**Finding the share of Mo replaced by W that gives MoTe2 (single layer) a chosen electron affinity**

LDA calculations in VASP are used to find the share of Mo replaced by W at which the electron affinity of MoTe2 (single layer) equals 3.915 eV to within 0.009 eV. Runs are available at 0, 33.3, 66.7 and 100 % and at no other settings.

Starting at 66.7 %, we get a result of 3.812 eV.

The result is lower than wanted. Which way to move is not yet known from one run, so the next calculation is at 0 %. It gives 3.910 eV. That is within the tolerance, and the search stops here, after two runs in total.